Target for this search: a band gap of 3.185 eV, within 0.100 eV, among 9 crystals of space group C2/m. The candidates are calculated one by one with r2SCAN in the unnamed plane-wave code.

Earlier calculations provide the mean nearest-neighbour distance for every candidate, as given in the following table.

```
candidate,mean nearest-neighbour distance (Å)
Y2ScAu3O6,2.08
Ba2Ag2O3,2.16
TiO2,1.85
Sc2Ge2O7,1.80
BaW2S6,2.42
Zr3CN2,2.30
Nb3CN2,2.19
W6Mo,2.74
Nb2Se5,2.42
```

For crystals of space group C2/m, previous results indicate that the band gap is mostly smaller when the mean nearest-neighbour distance is larger. This is used to order the candidates.

First, Y2ScAu3O6 was calculated, giving 2.763 eV. The value lies below the target. The next calculation was for TiO2, which has a smaller mean nearest-neighbour distance (1.85 Å), and the result was 3.202 eV. The result matches the target of 3.185 eV, so this is the crystal that was looked for. The search took two runs.